Selecting from crystals that contain silicon by Debye temperature

We look among 13 crystals that contain silicon for one whose Debye temperature equals 719.3 K to within 10.0 K. Each candidate in turn receives a SevenNet-l3i5 calculation in SevenNet.

The table below gives the known mean atomic mass of each candidate.

| candidate | structure | mean atomic mass (u) |
|---|---|---|
| Ta3Si | Pm-3n | 142.73 |
| Ti6VSiC4 | P-6m2 | 34.52 |
| Ta3Co3SiGe2 | P-6 | 99.22 |
| Mg2ZnSiO5 | Cmme | 24.67 |
| ZnIn2SiO6 | R-3 | 41.91 |
| NiPdPt2Si4 | Pm | 83.45 |
| TiSi2SnO8 | I-4m2 | 29.23 |
| ZrTaSiC | R3m | 78.07 |
| Mg4SiGe | P4/mmm | 32.99 |
| MgZnSi2O6 | R3 | 24.18 |
| TiW3Si5 | Cm | 82.20 |
| NbCrSi3C5 | P3m1 | 28.92 |
| Mg4SiGe2SnO12 | P1 | 29.06 |

The choice of the next candidate follows a trend seen in earlier results for crystals that contain silicon: a higher mean atomic mass mostly comes with a lower Debye temperature.

1. A first calculation, for ZnIn2SiO6, returns 476.1 K.
2. We are below the target and move to Mg2ZnSiO5, whose mean atomic mass of 24.67 u is lower. This gives 616.7 K.
3. Since the result falls short of the target, the next candidate has a lower mean atomic mass. We take MgZnSi2O6 (24.18 u) and find 725.6 K.

With this crystal the search reaches its goal. It takes three runs in all.